### Using the biaxial strain in the (0001) plane to reach a target mean nearest-neighbour distance for Al3GaInN5 (R3m)

In this example, the question is at which biaxial strain in the (0001) plane the mean nearest-neighbour distance of Al3GaInN5 (R3m) reaches 1.938 Å, within 0.001 Å. To answer it, we run calculations with PBE in VASP. In this tutorial, the only settings we can run are -2, -1, 0, +1 and +2 %.

Starting at 0 %, the result is 1.929 Å. So far the value is too low. Since stretching a crystal usually moves its atoms apart, the next setting should lie on the side this points to, so we try +1 %. It gives 1.934 Å. A straight line through the last two runs reaches the target at about +1.8 %. The nearest available setting is +2 %, which gives 1.938 Å. We are now within the tolerance, which ends the search after three runs.